Finding the biaxial strain in the (0001) plane that gives ScGaIn2O6 (R3) the wanted density

Question: at which biaxial strain in the (0001) plane does ScGaIn2O6 (R3) reach a density of 5.95 g/cm³, to within 0.01 g/cm³? The answer comes from PBE calculations run in VASP. The available runs cover -1.2, 0, +1.2 and +2.4 %, and nothing in between or beyond.

Starting at 0 %, we get 6.03 g/cm³. The value so far is too high. Since stretching a crystal usually lowers its density, the next setting to try is +2.4 %, which gives 5.87 g/cm³. The last two points, joined by a straight line, hit the target at about +1.2 %. At +1.2 %, the nearest setting on offer, the result is 5.95 g/cm³. That is within the tolerance, so the search stops here.